We have 10 crystals of three elements to choose from. We want one with a band gap of 2.637 eV, give or take 0.100 eV. Each candidate is calculated in turn with AM05 in SIESTA 5.4.2. The crystal structures were relaxed beforehand with a different method, PBEsol. Here is the mean atomic mass of each candidate. These values are already known.

```
candidate  structure  mean atomic mass (u)
Si3Ge3N8          R3                 29.59
Ga6Sb5As        P3m1                 91.84
NiSi3P4        I-42m                 33.36
YAlSe3          R-3c                 70.56
ScFeO3           R32                 29.76
InAgSe2        I-42d                 95.16
ZrHfSi2         Pmm2                 81.47
Fe7PdPt8        Cmmm                128.62
NaAgBr2       P4/mmm                 72.67
Pd4SiGe3          Pm                 83.96
```

We can lean on earlier results for crystals of three elements. In those, crystals with a higher mean atomic mass mostly had a smaller band gap. The choice follows this trend.

Our first calculation is for Ga6Sb5As. It gives 0.000 eV.

This is too low, so we go to a crystal with a lower mean atomic mass. That is ScFeO3, with 29.76 u. Its result is 0.902 eV.

We are below the target. So we look for a lower mean atomic mass. Si3Ge3N8, at 29.59 u, gives 3.089 eV.

After three runs, the search stops here without a match. The results so far, read together with the rule that guided the search, put the wanted mean atomic mass between 29.59 u and 29.76 u. None of the untried candidates falls in that range. The closest result was for Si3Ge3N8, at 3.089 eV.